## Which strain along [001] under uniaxial stress gives HfO2 (Pca2_1) the desired volume per atom

The goal is a volume per atom of 10.86 Å³ for HfO2 (Pca2_1), within 0.01 Å³. We vary the strain along [001] under uniaxial stress and calculate with PBEsol in SIESTA. Calculations are available only at -4.5, -3, -1.5 and 0 %.

The first run, at 0 %, gives 10.95 Å³. The current result is too high. It is known that stretching a crystal usually gives it more volume. The search therefore moves to −1.5 %, which gives 10.86 Å³. At −1.5 %, the result is 10.86 Å³. This is within the tolerance. The search needed two runs.